For a set of 10 crystals that contain molybdenum, a candidate with a formation energy of -0.48 eV/atom, within 0.03 eV/atom, was sought. The calculations were performed with VASP 6.6.1 and SOGGA, one candidate at a time.

Values of the mean atomic mass, available for all candidates beforehand, are collected below.

| candidate | structure | mean atomic mass (u) |
|---|---|---|
| Nb3Mo | Fm-3m | 94 |
| Ta3MoC4 | Pmmm | 86 |
| Rh2WMo | P4/mmm | 121 |
| ZrMo2CN2 | Imm2 | 54 |
| TaMoC2 | P-6 | 75 |
| NbCo6Mo | P4/mmm | 68 |
| NbAl6Mo | P4/mmm | 44 |
| Mo3B2 | P4/mbm | 62 |
| TiMoCN | P4mm | 42 |
| Ru2WMo | P4/mmm | 120 |

Among crystals that contain molybdenum, a higher mean atomic mass has been found in earlier results to go mostly with a higher formation energy, and the selection was guided accordingly.

1. For Rh2WMo, the first candidate, the formation energy was calculated as -0.19 eV/atom.
2. As the value was too high, Ta3MoC4 was taken next because of its lower mean atomic mass of 86 u. A value of -0.48 eV/atom was obtained.

With this value, the crystal sought was found, and no further candidates were examined.